## Screening crystals that contain germanium by band gap

The task is to find, among 10 crystals that contain germanium, a crystal whose band gap is 0.6 eV within 0.1 eV. Each candidate is calculated in turn with PBE, using GPAW. The crystal structures had been relaxed with r2SCAN before these calculations. Each candidate comes with its mean atomic mass, which is already known:

```
candidate  structure  mean atomic mass (u)
SiGeO4        C222_1                 27.45
Ru2Ge3         P-4c2                 84.01
PtRuSiGe        P2_1                 99.22
TaNbGe2        P-6m2                104.78
ZrGeO4          Cmmm                 37.98
Ge2TeS        P4/mmm                 76.23
Ge3As4          P6_3                 73.94
Si3Ge5         P-43m                 55.93
Zr2TiGeO8         Cm                 35.91
Si3Ge          P-4m2                 39.22
```

For crystals that contain germanium, earlier results link mean atomic mass and band gap: where the mean atomic mass is higher, the band gap is mostly smaller. This trend guides the choice. First comes Ge2TeS, whose band gap is 0.0 eV. This is too low, so the next candidate has a lower mean atomic mass: Ge3As4, at 73.94 u. It gives 0.0 eV. The result is too low. With a lower mean atomic mass of 39.22 u, Si3Ge is next and gives 0.4 eV. Too low, so we move to a lower mean atomic mass. For Zr2TiGeO8, with 35.91 u, the result is 3.0 eV. Too high, so we move to a higher mean atomic mass. For ZrGeO4, with 37.98 u, the result is 1.4 eV. The search ends without a match. From the results so far and the rule that guided the search, the wanted crystal should have a mean atomic mass between 37.98 u and 39.22 u. None of the untried candidates falls in that range. The closest result is that of Si3Ge, with 0.4 eV.